Finding a crystal with a chosen bulk modulus among crystals of space group R3m

Out of 9 crystals of space group R3m, the goal is one with a bulk modulus of 38.78 GPa, within 6.00 GPa. Candidates are calculated one after another with SevenNet-l3i5 in SevenNet.

Here are the volumes per atom of the candidates, taken from calculations done before:

```
candidate,volume per atom (Å³)
Zr2GaNi8Ag,13.21
Al4Sb2AsP,26.03
Zr4SeS7,24.37
MgSnAs2,28.55
Mg2Zn2CdO5,13.21
HfVSiC,13.47
Zn2Hg3Se2S3,25.67
Sr3CaAl6O13,16.29
CaZnO2,15.13
```

Earlier results for crystals of space group R3m show that those with a larger volume per atom mostly have a lower bulk modulus. That is a useful guide when choosing the next candidate.

Starting with Zn2Hg3Se2S3, the result is 51.85 GPa. The result is above the target, so I moved to a crystal with a larger volume per atom, namely Al4Sb2AsP (26.03 Å³). That gives 56.70 GPa. With Al4Sb2AsP the value went the wrong way, which shows that the volume per atom is not the only factor. We are above the target, so I chose MgSnAs2, which has a larger volume per atom (28.55 Å³). The calculation gives 42.74 GPa. So this crystal is the one, found after three runs.